**Locating the strain along [001] under uniaxial stress that gives BaSrTi2O6 (P4/mmm) a chosen volume per atom**

This brief seeks the strain along [001] under uniaxial stress that brings the volume per atom of BaSrTi2O6 (P4/mmm) to 12.249 Å³ within 0.020 Å³, using PBEsol in VASP. No settings other than -3, -1.5, 0, +1.5 and +3 % are available for calculation.

At -1.5 %, the first result is 12.144 Å³.

0 % is chosen next because the value is too low and stretching a crystal usually gives it more volume. It gives 12.236 Å³.

That is close enough to 12.249 Å³, and the search finishes here.